This memo sets out a search for the pressure giving MoSi2 (I4/mmm) a basal-plane thermal expansion coefficient at 300 K of 5.9 ×10⁻⁶/K within 0.1 ×10⁻⁶/K, using PBEsol calculations in VASP. For this study, calculations are possible at 0, 1.5, 3, 4.5 and 6 GPa and at no other setting.

The initial run was made at 0 GPa and gave 6.2 ×10⁻⁶/K. Because the first setting was at the edge of the range and its value was too high, the remaining settings all lie in one direction. 1.5 GPa follows and returns 5.9 ×10⁻⁶/K. The result is within tolerance of the target of 5.9 ×10⁻⁶/K, and the search closes here.